We determine, with PBEsol in VASP, the pressure at which InS (Pnnm) attains a volume per atom of 21.714 Å³ to within 0.090 Å³. The accessible settings are restricted to 0, 1, 2 and 3 GPa.

The run at 0 GPa returns 23.113 Å³. Because pressure lowers the volume per atom, a value that is too high points to 2 GPa. It gives 21.731 Å³. This is within tolerance of the target, and no further runs are needed.